## Screening films with (001) faces for a specified electron affinity

Which of 12 films with (001) faces has an electron affinity of 3.40 eV, within 0.10 eV? The electron affinity is calculated for one candidate at a time with HSEsol in VASP 6.6.1. Geometries were taken from a prior relaxation with PBEsol.

From earlier calculations, the band gap values are as follows.

```
candidate      crystal structure                     film  band gap (eV)
In3Tl2I5(001)                  –  12 Å, Tl at the surface           2.01
SnTe(001)              rock salt                    9.4 Å           0.51
InI(001)                       –  12 Å, In at the surface           1.95
SnO2(001)                 rutile                    8.0 Å           2.15
Sr3Pb2S5(001)                  –  15 Å, Pb at the surface           1.85
HfGeO4(001)                 P2/c                    9.9 Å           4.29
SrS(001)                       –  15 Å, Sr at the surface           3.31
TaAlTeO3(001)                  –  10 Å, Te at the surface           0.58
SnSO(001)                  P2_13                   11.5 Å           1.95
Sr3Cd2S5(001)                  –  15 Å, Cd at the surface           1.19
Sr2TiO4(001)              I4/mmm                   12.5 Å           3.51
K2In3I5(001)                   –   12 Å, K at the surface           2.58
```

Among films with (001) faces, a larger band gap mostly goes with a smaller electron affinity, according to earlier results. The search uses this.

First calculated: SnTe(001), at 3.81 eV. Too high. The next choice is TaAlTeO3(001), whose band gap is larger at 0.58 eV. It yields 4.14 eV. TaAlTeO3(001) does not follow the rule of thumb: its result moved away from the target. Other factors besides band gap play a part. To bring the value down, Sr3Cd2S5(001) is taken next, with a larger band gap of 1.19 eV. It gives 5.34 eV. Contrary to the rule of thumb, Sr3Cd2S5(001) is further from the target than the previous candidate. The band gap is not the only factor. To bring the value down, K2In3I5(001) is taken next, with a larger band gap of 2.58 eV. It gives 2.24 eV. A linear estimate from the last two results gives a band gap of about 2.06 eV. The closest remaining candidate is In3Tl2I5(001) (2.01 eV), which yields 3.40 eV. It matches the target of 3.40 eV. Search complete after five runs.